The surface energy of 9 films with (11-20) faces that contain silicon is calculated one by one with PBE in GPAW 26.7.0 until one comes to 1.511 J/m² within 0.050 J/m².

Earlier calculations provide the mean nearest-neighbour distance for all candidates, as shown here.

```
candidate         crystal structure   film  mean nearest-neighbour distance (Å)
Si6SnC(11-20)                   R3m  7.5 Å                                 2.13
CoSi2(11-20)              CdI2 type  7.0 Å                                 2.27
NbSiC2(11-20)                   R3m  6.4 Å                                 1.90
CaAlSi(11-20)                 P-6m2  6.3 Å                                 2.68
Si2Pb(11-20)                   P3m1  6.3 Å                                 2.53
CaAl2SiPb(11-20)               P3m1  8.7 Å                                 2.67
GeSiC2(11-20)                   R3m  6.4 Å                                 1.70
ZrBeSi(11-20)              P6_3/mmc  3.7 Å                                 2.35
HfSiC2(11-20)                  P3m1  5.0 Å                                 1.95
```

In earlier results for films with (11-20) faces that contain silicon, those whose mean nearest-neighbour distance is larger mostly have a lower surface energy. The selection follows this rule, restricted to films with (11-20) faces that contain silicon.

1. The search begins with Si2Pb(11-20), whose surface energy comes out at 0.544 J/m².
2. The result falls short of the target. Next is HfSiC2(11-20), whose mean nearest-neighbour distance is smaller at 1.95 Å, and it gives 1.786 J/m².
3. By linear estimate from the last two results, the target lies near a mean nearest-neighbour distance of 2.08 Å. The closest remaining candidate, Si6SnC(11-20) at 2.13 Å, gives 0.799 J/m².

The search did not find the wanted crystal. Its mean nearest-neighbour distance should fall between 1.95 Å and 2.13 Å, going by the rule followed and the results from three runs. No candidate left untried lies in that interval. The closest result was for HfSiC2(11-20), with 1.786 J/m².